**Locating the biaxial strain in the (100) plane at which Sr2HfTiO6 (Pmm2) attains a target minimum direct gap**

The target is a minimum direct gap of 2.68 eV ± 0.02 eV for Sr2HfTiO6 (Pmm2). The biaxial strain in the (100) plane is varied and each setting is evaluated with PBE in CP2K 2026.2. All structures had been relaxed with PBEsol prior to these calculations. Calculations are available only at the following settings: -3, -1.5, 0, +1.5 and +3 %.

An initial run at 0 % gives 2.88 eV. Too high. To determine the trend, a second run is made at +1.5 %, yielding 2.92 eV.

The change was in the wrong direction. Reversing to −1.5 % gives 2.69 eV. As this is within tolerance of the target value, no further runs are needed.